Dependence of the net spin moment per atom of Fe3Ni (C2/m) on the biaxial strain in the (001) plane

At what biaxial strain in the (001) plane does the net spin moment per atom of Fe3Ni (C2/m) come to 1.944 μB, within 0.008 μB? To find out, calculations were run with PBEsol+SOC in VASP 6.6.1. The atomic positions and cell shapes were optimized in advance with another method, PBEsol. Calculations are available only at the settings -1.6, -0.8, 0, +0.8 and +1.6 %.

Starting at -1.6 %, the calculation produces 1.852 μB. The result of the first run, made at an end of the range, is too low. Only settings on one side are left, and 0 % comes next, giving 1.948 μB. The result falls within the tolerance, which ends the search after two runs. Exactly 1.944 μB would correspond, by interpolation between the runs, to about -0.067 %.